This section searches for the biaxial strain in the (0001) plane that gives ZrSnSe3S (P3m1) a volume per atom of 24.5 Å³, with a tolerance of 0.1 Å³. All runs use r2SCAN+rVV10, as implemented in VASP 6.6.1. The available settings are limited to -2.4, -1.2, 0, +1.2 and +2.4 %.

A first calculation at 0 % gives 25.3 Å³. Given that stretching a crystal usually gives it more volume and that the present value is too high, the next run uses −1.2 %. Its result is 24.9 Å³. Drawing a straight line through the last two results gives about −2.4 % for the target. We use −2.4 %, the nearest available setting, and obtain 24.5 Å³. The result lies within the tolerance, so the search stops here.